# Finding a crystal with a chosen heat capacity at 300 K among crystals of space group P-62m

The aim is to find which of 10 crystals of space group P-62m has a heat capacity at 300 K of 24.17 J/(K·mol of atoms), to within 0.05 J/(K·mol of atoms). The heat capacity at 300 K is calculated with PBEsol in VASP 6.6.1, one candidate at a time.

The table below gives the mean nearest-neighbour distance of each candidate, taken from earlier calculations.

```
candidate  mean nearest-neighbour distance (Å)
NaCaP                                   2.8849
SrAs                                    2.8502
Ru2Si                                   2.3553
Mg5Cd                                   3.0979
NaSrP                                   2.9883
NaMg5                                   3.1995
SrP                                     2.6678
NaLi5                                   3.1325
BaNaP                                   3.0983
Na5Mg                                   3.5023
```

Earlier results for crystals of space group P-62m show that those with a larger mean nearest-neighbour distance mostly have a higher heat capacity at 300 K. This trend, which holds for crystals of space group P-62m, guides the choice of candidates.

1. The first calculation, for NaMg5, yields 24.79 J/(K·mol of atoms).
2. This is too high, so the next candidate has a smaller mean nearest-neighbour distance: NaSrP, with 2.9883 Å. It gives 24.21 J/(K·mol of atoms).

Being within the tolerance, this crystal satisfies the search, and no further candidates are examined.